## Finding a crystal with a wanted transverse speed of sound among crystals that contain indium

The task is to find which of 12 crystals that contain indium comes to a transverse speed of sound of 2.166 km/s, allowing 0.070 km/s. The candidates are calculated with MACE-MPA-0 in MACE, one at a time.

The mean nearest-neighbour distance of each candidate is already known from earlier calculations and is listed in the table below.

| candidate | structure | mean nearest-neighbour distance (Å) |
|---|---|---|
| Sc2Ga5InN8 | P-42m | 2.007 |
| AlInP2 | P-6m2 | 2.520 |
| LiMn2InTe4 | I-42m | 2.765 |
| In6As5P | Cm | 2.646 |
| LuGa2InO6 | P-3m1 | 2.008 |
| GaInAg2TeSe3 | P1 | 2.569 |
| Ga2In2SbAs2P | Pm | 2.537 |
| InN | rock salt | 2.347 |
| AlGa3InSb5 | Imm2 | 2.705 |
| GaInB2N4 | Pm | 1.628 |
| Ga3InSb4 | P-43m | 2.717 |
| NaSrIn3P4 | P-43m | 2.666 |

Among crystals that contain indium, the transverse speed of sound has mostly been found to decrease as the mean nearest-neighbour distance becomes larger in earlier results, so this helped decide which candidate to try next.

For the first candidate, Ga3InSb4, the calculated transverse speed of sound is 2.072 km/s. The value is too low. The next choice is therefore NaSrIn3P4, which has a smaller mean nearest-neighbour distance of 2.666 Å, and its result is 1.662 km/s. With NaSrIn3P4, the value moved away from the target instead of closer, which shows that the mean nearest-neighbour distance does not decide everything. The search therefore continues. Since the result is below the target, a crystal with a smaller mean nearest-neighbour distance is chosen next. This is AlInP2, whose mean nearest-neighbour distance is 2.520 Å, and it gives 2.595 km/s. A straight line through the two latest results points to a mean nearest-neighbour distance near 2.587 Å. The remaining candidate closest to this is GaInAg2TeSe3 (2.569 Å). The calculation yields 1.559 km/s. This is too low, so the next candidate has a smaller mean nearest-neighbour distance: Ga2In2SbAs2P, with 2.537 Å. It gives 2.194 km/s. The result is within the tolerance, which means this crystal is the answer, found after five runs.